This search goes through 10 crystals of four elements to find a minimum direct gap of 1.1 eV, within 0.1 eV. We calculate the minimum direct gap with PBEsol in Quantum ESPRESSO for one crystal at a time. We know the mean nearest-neighbour distance of each candidate from earlier calculations, and the table shows these values.

| candidate | mean nearest-neighbour distance (Å) |
|---|---|
| ZnCd2SeS2 (I-4m2) | 2.455 |
| Si2GeSnO8 (Cmm2) | 1.817 |
| Li2CdGeTe4 (I-42m) | 2.652 |
| SrTi2SnO6 (Amm2) | 1.975 |
| V2AgHO6 (R3) | 1.693 |
| ScAlCu2O4 (C2/m) | 1.872 |
| La2ScAlSe6 (Fm-3m) | 2.643 |
| ScAlGa2N4 (Pm) | 1.929 |
| BaCaCu4O4 (I-4m2) | 1.946 |
| Cs2AlInH6 (Fm-3m) | 2.121 |

The choice follows a trend from earlier results for crystals of four elements: those with a larger mean nearest-neighbour distance mostly have a smaller minimum direct gap.

Starting with ScAlGa2N4, we find a minimum direct gap of 2.8 eV.

The result lies above the target. We therefore turn to Li2CdGeTe4, whose mean nearest-neighbour distance of 2.652 Å is larger, and obtain 0.8 eV.

Joining the last two results by a straight line, we expect the target at a mean nearest-neighbour distance of about 2.544 Å. ZnCd2SeS2, at 2.455 Å, lies nearest and gives 0.9 eV.

A linear estimate gives a mean nearest-neighbour distance of about 2.061 Å. Cs2AlInH6 comes nearest among the remaining candidates, with 2.121 Å, and its result is 1.1 eV.

The crystal thus fulfils the condition, and the search ends after four runs.